This part searches for a value of the pressure that brings the change in volume per atom of W2MoO9 (P4/mmm) to -2.1 %. Results within 0.1 % count as a match. The method is PBE, and the program is VASP 6.6.1. The set of possible settings is 2.5, 5, 7.5 and 10 GPa, and no others can be run.

The search begins at 2.5 GPa. Here the result is -1.1 %. A value above the target at the end of the range leaves only one direction open. The run with 5 GPa comes next and gives -2.1 %. The result matches -2.1 % within the tolerance. So the search stops after two runs.